**The strain along [001] under uniaxial stress at which Al3InAs4 (P-43m) reaches a target band gap**

The question was at which strain along [001] under uniaxial stress the band gap of Al3InAs4 (P-43m) comes to 1.09 eV, within 0.01 eV. We answered it with PBE calculations in CP2K. Only the settings 0, +0.75, +1.5 and +2.25 % can be computed.

The initial run at 0 % resulted in 1.13 eV.

The search began at an extreme setting. That run gave a value above the target. All remaining candidates therefore lie on one side. The next run, at +1.5 %, gives 1.06 eV.

From the last two runs, a linear estimate puts the target at about +0.86 %. The run at the nearest setting, +0.75 %, yielded 1.09 eV.

This meets the tolerance. In total, the search required three runs.